# Search among films that contain aluminium for a chosen electron affinity

The question here is which of 12 films that contain aluminium has an electron affinity of 2.5 eV, within 0.1 eV. The electron affinity was calculated with PBE0@PBE in GPAW 26.7.0, for one candidate at a time. Before these calculations, the structures were relaxed with a different method, PBE. The following table lists the band gap of each candidate, taken from earlier calculations.

| candidate | crystal structure | film | band gap (eV) |
|---|---|---|---|
| AlN(10-10) | wurtzite | 8.1 Å | 4.462 |
| AlGa2As2P(11-20) | P3m1 | 4.0 Å | 3.228 |
| Al4GaAs2P3(100) | Imm2 | 7.9 Å | 2.661 |
| Al2GaInN4(010) | Cm | 8.1 Å | 3.221 |
| AlGa2P2N(100) | Imm2 | 3.6 Å | 2.676 |
| AlPO4(001) | P2_1 | 9.0 Å | 6.429 |
| Al2Ga2InAs5(010) | Cm | 8.2 Å | 2.468 |
| InAlN2(010) | Pmc2_1 | 11.6 Å | 2.661 |
| AlGa3BP5(100) | – | 9 Å, B at the surface | 2.201 |
| Al5GaN6(10-10) | P31m | 9.4 Å | 4.742 |
| Al8SbAs4P2N(11-20) | – | 8 Å, N at the surface | 2.566 |
| AlGa2P3(010) | Imm2 | 11.7 Å | 2.542 |

Among films that contain aluminium, a larger band gap mostly goes with a smaller electron affinity, according to earlier results. This guides which candidate to try next.

1. The search begins with Al2Ga2InAs5(010). Its electron affinity is 3.4 eV.
2. This is too high, so the next candidate should have a larger band gap. We chose Al5GaN6(10-10), with a band gap of 4.742 eV, which gives 2.4 eV.

This crystal therefore meets the requirement, and no further candidates need to be calculated.